The question is at which shear strain between [110] and [001] the mean nearest-neighbour distance of NiSi2 (fluorite) reaches 2.2922 Å, within 0.0020 Å. Calculations with HSE06 in the unnamed code are used to answer it. Only the settings 0, +2.25, +4.5 and +6.75 % were available for the calculations.

At 0 %, the result was 2.3317 Å.

Because the first run was made at the extreme setting and its result was too high, the search can proceed in one direction only. The run at +4.5 % followed and gave 2.3053 Å.

A linear estimate from the last two results places the target near +6.7 %. The run at +6.75 %, the closest setting available, gave 2.2918 Å.

The result agrees with the target of 2.2922 Å within the tolerance, so no further runs are needed. The search took three runs.